## Matching a chosen transverse speed of sound within crystals that contain lead

Aim: among 11 crystals that contain lead, find one with a transverse speed of sound of 1.186 km/s, within 0.090 km/s. Candidates are calculated one by one with LDA in VASP 6.6.1.

The volume per atom of every candidate is already known from earlier calculations. The values are these.

| candidate | structure | volume per atom (Å³) |
|---|---|---|
| SiPbO3 | cubic perovskite | 9.97 |
| Pb4TeSe3 | Pm-3m | 28.93 |
| SiPbO4 | Cmmm | 10.58 |
| BePbN2 | I-42d | 11.64 |
| SnPb3S4 | Pm-3m | 24.59 |
| Ba2ZrPbO6 | Fm-3m | 14.72 |
| Cs2SnPbI6 | Pmc2_1 | 40.76 |
| Mg2Pb | antifluorite | 25.64 |
| TaAlPb2O6 | P4/mmm | 11.90 |
| Pd3Pb | Cu3Au type | 16.07 |
| YPb3 | Cu3Au type | 26.95 |

For crystals that contain lead, earlier results link a larger volume per atom with a lower transverse speed of sound in most cases. That trend steers the choice of candidate. Pb4TeSe3 is calculated first and gives 1.897 km/s. Above the target, so the search moves to a larger volume per atom. Cs2SnPbI6, with 40.76 Å³, gives 1.227 km/s. Having found the crystal that meets the target, the search stops after two runs.